This entry records a search for the pressure that brings the minimum direct gap of GaS (R-3m) to 1.435 eV, with a tolerance of 0.008 eV. Each run uses rev-vdW-DF2 in VASP. Results can only be obtained for 0, 1, 2 and 4 GPa.

Starting at 4 GPa, the result is 1.547 eV.

A value above the target from the first run, taken at an end of the range, leaves only one direction open. Next in that direction is 2 GPa, with a result of 1.433 eV. This lies within the tolerance, so the search ends here.